### Hunting for a particular elastic constant C12 among crystals of two elements

The task is to find, among 11 crystals of two elements, one with an elastic constant C12 of 48.14 GPa, give or take 6.00 GPa. Candidates are calculated one by one with PET-MAD-S 1.6 in UPET 0.3.1. The table that follows sets out the volume per atom for each candidate, taken from earlier calculations.

| candidate | volume per atom (Å³) |
|---|---|
| SiGe11 (P3m1) | 22.72 |
| LaBi (rock salt) | 36.84 |
| WO3 (P4/nmm) | 13.89 |
| InP (zinc blende) | 25.72 |
| Ta3Pd2 (I4/mmm) | 16.73 |
| Nb7Mo (Pm-3) | 17.96 |
| TlBr (rock salt) | 37.21 |
| LiCd (Fd-3m) | 18.53 |
| CuI (zinc blende) | 27.15 |
| Ga2Pt (antifluorite) | 17.54 |
| Zn3O4 (Fd-3m) | 10.54 |

Among crystals of two elements, a larger volume per atom has usually gone together with a lower elastic constant C12. That pattern steers the search.

1. For LaBi, the first crystal calculated, the elastic constant C12 is 10.86 GPa.
2. That is too low, so the next candidate should have a smaller volume per atom: CuI, with 27.15 Å³. It gives 40.48 GPa.
3. Joining the last two results with a straight line gives a volume per atom of about 24.64 Å³ for the target, and among the remaining crystals InP (25.72 Å³) lies nearest. Its result is 52.10 GPa.

InP, at 52.10 GPa, meets the target, which brings the search to an end after three runs.